# Strain along [110] under uniaxial stress required for a target transverse strain in TaNb3B4 (Pm-3m)

A target transverse strain of −0.42 %, with a tolerance of 0.04 %, is set for TaNb3B4 (Pm-3m). The required strain along [110] under uniaxial stress is located by calculations with r2SCAN in VASP 6.6.1. Runs are possible only at the following settings: -1.6, -0.8, +0.8 and +1.6 %.

A first run is made at −1.6 % and gives 0.43 %.

Because a crystal that is stretched in one direction usually shrinks across it, and the value so far is too high, the search was moved to +0.8 %. A value of −0.20 % was found.

A linear estimate from the last two runs places the target at about +1.64 %. The run is made at +1.6 %, the nearest available setting, and gives −0.40 %.

The result is close enough to −0.42 %, so the search is ended. In total, three runs were made.